### Bulk modulus of ZrC (rock salt) as a function of share of Zr replaced by Ta

The question is at which share of Zr replaced by Ta the bulk modulus of ZrC (rock salt) comes to 281 GPa to within 4 GPa. It is answered by calculations with PET-OMAD-S in UPET 0.3.1. No setting other than 0, 25, 50, 75 and 100 % can be used in the runs.

An initial run at 100 % returns 307 GPa. The first run used an end setting of the range and its result was too high, so only settings on one side remain. The next is 50 %, which gives 262 GPa. On a linear estimate the target lies at about 71 %. Of the settings available, 75 % is nearest. It gives 283 GPa. This meets the target of 281 GPa within the tolerance, and the search stops here.

The table below records every run in the sequence in which it was made.

| share replaced (%) | bulk modulus (GPa) |
|---|---|
| 100 | 307 |
| 50 | 262 |
| 75 | 283 |